The task is to find the pressure at which AlP (zinc blende) has a mean nearest-neighbour distance of 2.332 Å, give or take 0.002 Å. We use PBEsol in Quantum ESPRESSO and try one setting after another. Only 0, 1.5, 3 and 4.5 GPa are available as settings for the runs, and any answer must be chosen from among them.

To get started, we calculate at 0 GPa and obtain 2.368 Å. With a value that is too high, we can use what physics tells us to pick the next setting. In this case pressure usually brings the atoms closer together, which points toward 1.5 GPa, and that setting gives 2.355 Å. Using a straight line through the last two points, we estimate that the target lies at about 4.2 GPa. The run at 4.5 GPa, the nearest available setting, yields 2.331 Å. The result lies within the tolerance, which means the search is finished. Reaching 2.332 Å took three runs.